Which of 16 films with (10-10) faces that contain tellurium has a work function of 3.947 eV, within 0.060 eV? To answer this, PBEsol calculations in the unnamed plane-wave code were run for one candidate at a time.

Values of mean nearest-neighbour distance for all candidates were available from earlier calculations and are tabulated below.

<table>
<tr><th>candidate</th><th>crystal structure</th><th>film</th><th>mean nearest-neighbour distance (Å)</th></tr>
<tr><td>Ba2TiMnTeSe5(10-10)</td><td>–</td><td>12 Å, Te at the surface</td><td>2.638</td></tr>
<tr><td>Sn3Te2Se(10-10)</td><td>P-3m1</td><td>3.8 Å</td><td>2.857</td></tr>
<tr><td>RhTe2(10-10)</td><td>CdI2 type</td><td>10.2 Å</td><td>2.572</td></tr>
<tr><td>Pd2Te3(10-10)</td><td>R-3</td><td>8.1 Å</td><td>2.614</td></tr>
<tr><td>Ge2TeSe(10-10)</td><td>–</td><td>7 Å, Se at the surface</td><td>2.737</td></tr>
<tr><td>ScInTe2(10-10)</td><td>–</td><td>11 Å, In at the surface</td><td>2.871</td></tr>
<tr><td>AuPd2Te6(10-10)</td><td>P-31m</td><td>12.3 Å</td><td>2.634</td></tr>
<tr><td>Pd3PtTe4(10-10)</td><td>P-3m1</td><td>3.6 Å</td><td>2.693</td></tr>
<tr><td>Pd3PtTe2Se2(10-10)</td><td>–</td><td>7 Å, Se at the surface</td><td>2.660</td></tr>
<tr><td>PtTeSe(10-10)</td><td>P-3m1</td><td>6.8 Å</td><td>2.556</td></tr>
<tr><td>Pt2TeS(10-10)</td><td>–</td><td>7 Å, S at the surface</td><td>2.639</td></tr>
<tr><td>Pd3PtTe2S2(10-10)</td><td>–</td><td>7 Å, S at the surface</td><td>2.604</td></tr>
<tr><td>Sc9In7Ag2Te18(10-10)</td><td>–</td><td>11 Å, Ag at the surface</td><td>2.825</td></tr>
<tr><td>PtTe(10-10)</td><td>NiAs type</td><td>18.3 Å</td><td>2.770</td></tr>
<tr><td>Pt2TeSe(10-10)</td><td>–</td><td>7 Å, Se at the surface</td><td>2.696</td></tr>
<tr><td>Ge2TeS(10-10)</td><td>–</td><td>7 Å, S at the surface</td><td>2.671</td></tr>
</table>

Among films with (10-10) faces that contain tellurium, a larger mean nearest-neighbour distance had mostly gone with a smaller work function in earlier results. The search used this as a guide, within films with (10-10) faces that contain tellurium only. Candidate 1, AuPd2Te6(10-10), gave a work function of 4.884 eV. Above target, so the search moved to a larger mean nearest-neighbour distance: Sc9In7Ag2Te18(10-10) (2.825 Å) gave 3.942 eV. This crystal met the target, so the search stopped here.